### Identification of a crystal of prescribed minimum direct gap among crystals of space group Cmc2_1

Among 8 crystals of space group Cmc2_1, the one with a minimum direct gap of 3.576 eV, within 0.090 eV, was sought. The minimum direct gap was calculated for one candidate at a time with r2SCAN in VASP. Before the present calculations, all structures had been relaxed using PBE.

Known values of mean atomic mass for the candidates are given in the table.

```
candidate	mean atomic mass (u)
La2Ti2O7	44
HfGeTe4	127
Rb2PbO3	71
Si2N2O	20
Al2InP3	44
AlIn2N3	50
K2PbO3	56
Cs2PbO3	87
```

In the search, use was made of the tendency, seen in earlier results for crystals of space group Cmc2_1, of a higher mean atomic mass to go mostly with a smaller minimum direct gap.

The first candidate is Si2N2O, whose minimum direct gap was calculated as 5.443 eV.

A crystal with a higher mean atomic mass was needed after this high value, and K2PbO3, at 56 u, was calculated, giving 1.650 eV.

Too low a result led to the choice of a crystal with a lower mean atomic mass, namely La2Ti2O7 (44 u), which yielded 3.519 eV.

With this, the sought crystal was found after three runs in total.